Search among crystals with the cubic Laves structure that contain arsenic for a wanted lattice parameter a

Calculations with PBE in VASP were run one candidate at a time to find which of 8 crystals with the cubic Laves structure that contain arsenic had a lattice parameter a of 8.096 Å, within 0.040 Å.

For all candidates, the mean atomic mass was available in advance, as listed in the following table.

```
candidate  mean atomic mass (u)
BeAs2                      53.0
As2Se                      76.3
B2As                       32.2
BiAs2                     119.6
AsP2                       45.6
Sb2As                     106.1
AsSe2                      77.6
SbAs2                      90.5
```

Among crystals with the cubic Laves structure that contain arsenic, earlier results indicated that the lattice parameter a was mostly larger where the mean atomic mass was higher. The search was guided by this.

1. First, AsP2 was calculated, giving a lattice parameter a of 7.313 Å.
2. The value fell short of the target, so the search turned to a crystal with a higher mean atomic mass, AsSe2 at 77.6 u. The result was 7.994 Å.
3. That was too low, so a crystal with a higher mean atomic mass came next: SbAs2, whose mean atomic mass was 90.5 u. It gave 8.117 Å.

With this result close enough to 8.096 Å, the search among the crystals was complete.